Among 11 crystals of space group Cm, we look for one whose density comes to 6.18 g/cm³, allowing 0.09 g/cm³ either way. We calculate the density with PBEsol in Quantum ESPRESSO 7.5, one crystal at a time. Before we start, it helps to look at the known mean atomic mass of each candidate, listed below.

| candidate | mean atomic mass (u) |
|---|---|
| Cd2PbTe2Se | 127.7 |
| B4PN3 | 14.5 |
| Al3In2Sb2As3 | 77.9 |
| Y2ScAlGaN5 | 39.0 |
| Ga2SbN | 68.8 |
| AlIn4SbAs5P | 84.5 |
| MgZn3O4 | 35.6 |
| GaIn3As2P2 | 78.2 |
| In3SbAsP | 95.4 |
| GaInN2 | 53.1 |
| YAl3N4 | 28.2 |

Let us use what is already known about crystals of space group Cm. For these crystals, earlier results show that a higher mean atomic mass mostly comes with a higher density, and this helps us decide which candidate to try.

The first candidate is MgZn3O4. Its density comes out as 5.00 g/cm³.

Since the value is too low, a crystal with a higher mean atomic mass is chosen next. This is Al3In2Sb2As3, with 77.9 u, and it gives 4.73 g/cm³.

The result for Al3In2Sb2As3 does not follow the rule of thumb and moves away from the target. So we should not rely on the mean atomic mass alone. The search continues. Since the value is too low, a crystal with a higher mean atomic mass is chosen next. This is Cd2PbTe2Se, with 127.7 u, and it gives 6.18 g/cm³.

Because this result is within the tolerance, this crystal is the one we were looking for.